Dependence of the volume per atom of LaFeAsO (P4/nmm) on pressure

Calculations with r2SCAN, performed in VASP, were used to establish at which pressure the volume per atom of LaFeAsO (P4/nmm) came to 16.68 Å³ within a tolerance of 0.04 Å³. No settings other than 0, 1.5, 3 and 6 GPa could be used for the runs.

The first run, at 0 GPa, gave 17.18 Å³.

The current value was too high, and because pressure lowers the volume per atom, the search turned to the side this implied. At 1.5 GPa the result was 16.95 Å³.

A linear estimate put the target at approximately 3.3 GPa. The closest setting that could be used was 3 GPa, where the result was 16.71 Å³.

This value satisfied the tolerance set for the target, and the search finished after three runs in total.